The target is an electron affinity of 4.83 eV, with a tolerance of 0.10 eV. The candidates are 11 films that contain oxygen. The electron affinity comes from PBE+D3 calculations in SIESTA, one crystal at a time. Structures were relaxed beforehand with PBE. The band gaps of the candidates come from earlier calculations. They are as follows.

| candidate | crystal structure | film | band gap (eV) |
|---|---|---|---|
| AlGaO3(11-20) | R3c | 4.9 Å | 1.89 |
| AlInCdO4(11-20) | R3m | 6.7 Å | 1.22 |
| CaLaAlO4(100) | I4mm | 9.3 Å | 2.98 |
| Si2SeO3(001) | – | 7 Å, Se at the surface | 2.47 |
| Ga2O3(100) | C2/m | 18.2 Å | 1.92 |
| InGaZnO4(11-20) | R3m | 8.4 Å | 1.37 |
| Ca2PbO4(010) | Pbam | 14.9 Å | 1.51 |
| Al2O3(10-11) | R-3c | 7.9 Å | 3.56 |
| AlInO3(010) | Cc | 12.3 Å | 2.03 |
| CsClO4(001) | F-43m | 12.1 Å | 5.44 |
| In2Si2O7(110) | C2/m | 15.7 Å | 2.02 |

Earlier data on films that contain oxygen link the band gap to the electron affinity. A larger band gap there mostly means a smaller electron affinity. This directs the search.

Al2O3(10-11) is calculated first. It gives 3.77 eV. The result is below the target. The next candidate should have a smaller band gap. Si2SeO3(001), at 2.47 eV, gives 3.80 eV. This is too low. A crystal with a smaller band gap is next: Ca2PbO4(010), with 1.51 eV. It gives 3.41 eV. The result for Ca2PbO4(010) moved away from the target, against the rule of thumb. The band gap is not all that counts. Since the result is too low, we move to AlInCdO4(11-20), whose band gap of 1.22 eV is smaller. Its result is 4.77 eV. This crystal is the match. The search took four runs.